At which biaxial strain in the (0001) plane does MoSeS (P-6m2) reach a density of 6.115 g/cm³, within 0.020 g/cm³? This is answered with PBE+D3(BJ) calculations in VASP 6.6.1. Only the settings -2, -1, 0, +1 and +2 % are available for calculation.

At 0 %, the first run yields 6.211 g/cm³. The last result was too high. The relevant physical fact is that stretching a crystal usually lowers its density. Accordingly, +1 % was chosen next. This run gave 6.111 g/cm³. This result matches the target of 6.115 g/cm³ within the tolerance. The search ends here, after two runs. Exactly 6.115 g/cm³ corresponds to about +0.96 % when interpolated between the runs.